### Change in volume per atom of cadmium-doped crystals: selection of a candidate

The question is which of 13 cadmium-doped crystals has a change in volume per atom within 0.200 % of -1.026 %. r2SCAN+D3(BJ) calculations in the unnamed plane-wave code are done for one candidate at a time.

From earlier calculations, the distance to the site's neighbours of each candidate is known. The values are given in the following table.

| candidate | crystal structure | defect | mean distance to neighbours (Å) |
|---|---|---|---|
| InHgAsSe | R3m | Cd-doped, cell of 28 atoms | 2.6164 |
| AgSe | zinc blende | Cd-doped, cell of 32 atoms | 2.6337 |
| TiSe2 | CdI2 type | Cd-doped, cell of 27 atoms | 2.7266 |
| ScGaCu2O4 | P-3m1 | Cd-doped, cell of 32 atoms | 2.2350 |
| GaIn3Te2Se2 | P3m1 | Cd-doped, cell of 32 atoms | 2.7858 |
| ThAl2Au2 | P4/nmm | Cd-doped, cell of 30 atoms | 2.6519 |
| Al2GaTe3 | C2/m | Cd-doped, cell of 36 atoms | 2.8032 |
| GaAlP2 | P-4m2 | Cd-doped, cell of 32 atoms | 2.4980 |
| SnS2 | P6_3mc | Cd-doped, cell of 54 atoms | 2.6169 |
| Bi2Sb2Te5S | Cm | Cd-doped, cell of 30 atoms | 3.0580 |
| Al4CuPt | R-3m | Cd-doped, cell of 24 atoms | 2.6200 |
| WS2 | P6_3/mmc | Cd-doped, cell of 24 atoms | 2.5559 |
| Ga2S3 | P6_1 | Cd-doped, cell of 30 atoms | 2.5165 |

Earlier results for cadmium-doped crystals show that those with a larger distance to the site's neighbours mostly have a smaller change in volume per atom. This was used to guide the choice.

1. Starting with Cd-doped SnS2, the calculated change in volume per atom is -0.414 %.
2. The result is too high, so a crystal with a larger distance to the site's neighbours is chosen next: Cd-doped TiSe2, with 2.7266 Å. It gives 1.009 %.
3. For Cd-doped TiSe2, the result moved away from the target despite the rule of thumb. This indicates that distance to the site's neighbours alone is not decisive. Because the result is too high, Cd-doped Bi2Sb2Te5S is calculated next, as its distance to the site's neighbours of 3.0580 Å is larger. It gives -1.164 %.

The search ends here, as this crystal fits the target. In total, three runs were made.